# The pressure that gives ZrHfV2Si4 (Pmm2) a chosen mean nearest-neighbour distance

This search looks for the pressure that brings the mean nearest-neighbour distance of ZrHfV2Si4 (Pmm2) to 2.506 Å. A deviation of up to 0.002 Å is accepted. All runs use PBEsol in VASP 6.6.1. The set of possible settings was limited to 0, 2.5, 5 and 10 GPa.

The starting point is 0 GPa. It gives 2.527 Å. The value obtained so far is too high. Since pressure usually brings the atoms closer together, the search moves to 5 GPa. This run gives 2.505 Å. The tolerance is met, and the search stops after two runs. The exact target of 2.506 Å would lie at roughly 4.77 GPa, by interpolation between the runs.